Target: a band gap of 1.35 eV, within 0.07 eV. Candidates: 13 crystals of four elements. Each is calculated in turn with PW91, using SIESTA. Earlier calculations give the mean nearest-neighbour distance of each candidate:

| candidate | structure | mean nearest-neighbour distance (Å) |
|---|---|---|
| AlAgSeS | P-4 | 2.416 |
| Sc2Al3GaN6 | P3m1 | 2.116 |
| AlGaInAs3 | P3m1 | 2.524 |
| La2AgAu4Pb | R-3m | 3.024 |
| CaCdAsCl | P-6m2 | 2.733 |
| Sc4AlInRu2 | Pmmm | 2.841 |
| HfMoCN | P-6 | 2.111 |
| YTi2AuO6 | Pmn2_1 | 1.963 |
| Mg3Cd2TeS4 | R3m | 2.543 |
| Mg3Hg2SeS4 | R3m | 2.528 |
| Na2LiCuSe2 | P-6m2 | 2.684 |
| LiMnPO4 | Fdd2 | 1.717 |
| IrW2MoO8 | Cmm2 | 1.978 |

Since earlier results for crystals of four elements mostly pair a larger mean nearest-neighbour distance with a smaller band gap, the search is guided by the mean nearest-neighbour distance.

First candidate: Mg3Cd2TeS4, with 0.42 eV. The value falls short of the target, so the choice moves to a smaller mean nearest-neighbour distance. HfMoCN (2.111 Å) gives 0.00 eV. HfMoCN does not follow the guide, as its result moved away from the target. So more than mean nearest-neighbour distance matters, and the search continues. To raise the result, the next crystal has a smaller mean nearest-neighbour distance: LiMnPO4, 1.717 Å, giving 2.17 eV. Drawing a straight line through the last two results gives a mean nearest-neighbour distance of about 1.866 Å. The closest remaining crystal is YTi2AuO6, at 1.963 Å, with 1.31 eV. After four runs, YTi2AuO6 meets the target with 1.31 eV.